We searched 15 crystals that contain antimony for a band gap of 1.209 eV within 0.050 eV, running HSEsol in VASP 6.6.1 on one candidate at a time. The structures had been relaxed beforehand with PBE.

Below is the mean atomic mass of each candidate, which was known before the search.

| candidate | structure | mean atomic mass (u) |
|---|---|---|
| CdGeSbN | P3m1 | 80 |
| Sb2AsN | P-4m2 | 83 |
| In3SbP2 | I-4m2 | 88 |
| Al2SbAs | R3m | 63 |
| BSb | zinc blende | 66 |
| InAlSb2 | P-4m2 | 96 |
| GaInSb2 | P3m1 | 107 |
| Na4TaSbAs4 | I222 | 69 |
| HfCdSbN | P3m1 | 107 |
| Ga4SbAsP2 | Cm | 67 |
| In2SbAs | P3m1 | 107 |
| GaInSbN | P222_1 | 80 |
| Sb2AsP | P2_13 | 87 |
| Ga7Sb3AsP3 | R3 | 73 |
| MgCuSb | half-Heusler | 70 |

For crystals that contain antimony, a higher mean atomic mass had mostly come with a smaller band gap in earlier results, so the search followed that trend.

1. First, In3SbP2 was calculated and gave 0.388 eV.
2. The result was below the target, so BSb came next, at a lower mean atomic mass of 66 u. It gave 1.255 eV.

It met the target of 1.209 eV, so no further crystals were examined.